**Screening of crystals that contain vanadium for a chosen Fermi velocity**

Here the question is which of 13 crystals that contain vanadium reaches a Fermi velocity of 3.316 ×10⁵ m/s within 0.080 ×10⁵ m/s, answered by calculating one candidate at a time with revTPSS in VASP 6.6.1. Before these calculations, the structures had been relaxed with PBEsol. Below, the candidates are listed together with their mean atomic mass, which is known beforehand.

| candidate | structure | mean atomic mass (u) |
|---|---|---|
| NbVCN | P4/mmm | 42.5 |
| V2GeO | Cmmm | 47.6 |
| VFe2 | CdI2 type | 54.2 |
| VCo2 | CdI2 type | 56.3 |
| TaVCN | R3m | 64.5 |
| VCr2 | CdI2 type | 51.6 |
| NbVCN | R3m | 42.5 |
| NbVN2 | P4/mmm | 43.0 |
| ZrVN2 | P4/mmm | 42.5 |
| VMn2 | CdI2 type | 53.6 |
| VWC2 | Pmm2 | 64.7 |
| VMoN2 | P-3m1 | 43.7 |
| VPd3 | I4/mmm | 92.6 |

In earlier results for crystals that contain vanadium, a higher mean atomic mass usually came with a lower Fermi velocity. Candidates were selected with this in mind.

1. For VCr2, the first candidate, the result is 3.662 ×10⁵ m/s.
2. Too high. A crystal with a higher mean atomic mass is chosen, VCo2 (56.3 u), and gives 2.509 ×10⁵ m/s.
3. The linear estimate based on the last two results is a mean atomic mass of about 53.0 u. Of the candidates not yet calculated, VMn2 (53.6 u) lies nearest and yields 3.297 ×10⁵ m/s.

This crystal is therefore the one sought, and the search ends here.